The search seeks, among 14 crystals that contain oxygen, one with a Young's modulus of 65 GPa to within 10 GPa, calculating each candidate in turn with LDA in CP2K. Earlier calculations provide the formation energy for every candidate, as shown below.

```
candidate,structure,formation energy (eV/atom)
GaNO4,I-4,-0.9291
ScNO4,I4_1/amd,-1.7912
SiGeO4,F-43m,-2.3476
SiCO4,F-43m,-1.8685
MgZnO2,Pmn2_1,-2.1745
MgO,rock salt,-2.8568
Ca3ZnO4,Pm-3m,-2.7645
Bi2O3,Fd-3m,-1.1663
MgSnO3,R-3,-2.2780
ScInO3,R3c,-2.8365
YAlO3,Imma,-3.7107
MgO,wurtzite,-2.7170
Al3GaO6,R3,-3.0711
CaPbO3,R-3,-2.0778
```

Earlier results for crystals that contain oxygen show that those with a higher formation energy mostly have a lower Young's modulus, which guides the choice of candidates. Calculation begins with MgO (wurtzite), whose Young's modulus is 125 GPa. The value is too high. MgZnO2 is calculated next, because its formation energy of −2.1745 eV/atom is higher. The result is 116 GPa. To lower the result, ScNO4, with a higher formation energy of −1.7912 eV/atom, is calculated next: 192 GPa. The value for ScNO4 runs against the expected trend, and formation energy alone does not determine the outcome. To lower the result, GaNO4, with a higher formation energy of −0.9291 eV/atom, is calculated next: 65 GPa. This crystal is therefore the one sought, and the search ends.